Which of 8 crystals of space group P-6m2 has a shear modulus of 72 GPa? A deviation of up to 3 GPa is accepted. The shear modulus is computed with PET-OMat-S in UPET, for one crystal after another. For each candidate, the volume per atom is already known from earlier calculations. The table shows these values.

\begin{tabular}{lr}
\hline
candidate & volume per atom (Å³) \\
\hline
BaScSiH & 22.730 \\
Ba2CuAuAs2 & 27.167 \\
W5MoN6 & 10.335 \\
TiWCS & 12.675 \\
Sr7Mg & 50.003 \\
Cr2AsP & 15.018 \\
BaYSiH & 25.236 \\
TaFeN2 & 10.257 \\
\hline
\end{tabular}

Earlier results cover crystals of space group P-6m2. They show that a larger volume per atom mostly comes with a lower shear modulus. The workflow uses this to pick candidates.

The search begins with BaScSiH, which gives a shear modulus of 26 GPa. The value is too low. TaFeN2 is calculated next, because its volume per atom of 10.257 Å³ is smaller. The result is 73 GPa. This crystal is the one that was looked for. The search ends here.